The task is to identify which of 15 crystals that contain titanium reaches a band gap of 4.60 eV within 0.20 eV. Calculations with GLLB-SC in GPAW treat one candidate at a time. The crystal structures used in these calculations had previously been relaxed with PBE. The candidates and their known mean atomic mass are listed in the table below.

```
candidate   structure  mean atomic mass (u)
ZrTiS4         P4/nbm                  44.6
KSrTiBiO6       F-43m                  48.0
ZrTiPb2O6        Imm2                  64.9
Zr2HfTiO8        Amm2                  44.7
TiSi3O8            P3                  21.7
TiTl2CdTe4      I-42m                 134.9
ZrTiO4          I-4m2                  33.8
TiO2         P4_2/nmc                  26.6
ZrTiO4       P2_12_12                  33.8
TiSn3TeS7         R3m                  63.0
ZrTiS4       P2_12_12                  44.6
Sr2TiSnO6        I4/m                  43.8
Na2TiWO6           R3                  37.4
TiZnTl2S4        C2/m                  81.3
ZrTiPb2O6        Amm2                  64.9
```

For crystals that contain titanium, earlier results indicate that the mean atomic mass and the band gap mostly move in opposite directions: a higher mean atomic mass tends to accompany a smaller value of band gap. The choice of candidates follows this.

1. The calculation for Na2TiWO6, taken first, yields 4.11 eV.
2. Too low a value calls for a lower mean atomic mass, so TiO2 (26.6 u) follows. It gives 4.55 eV.

This crystal matches the target 4.60 eV, so the search stops here after two runs.